### Finding the volume per atom at which InP (zinc blende) reaches a wanted pressure

I search for the volume per atom at which the pressure of InP (zinc blende) comes to 6.2 GPa, accepting a deviation of 0.4 GPa. Each run is a BLYP+D3(BJ) calculation in the unnamed plane-wave code. The settings available to me are 23.657, 25.264, 25.432, 25.67, 25.78, 26.295, 26.677 and 26.811 Å³, and nothing in between.

A first run at 26.295 Å³ yields -1.2 GPa. With the value too low, I use the fact that a smaller volume means a higher pressure and pick 25.67 Å³ next. This gives 0.3 GPa.

From the last two points, a straight line gives roughly 23.21 Å³. The closest setting I can use is 23.657 Å³, and it gives 6.5 GPa. I am now within the tolerance of the target and stop after three runs.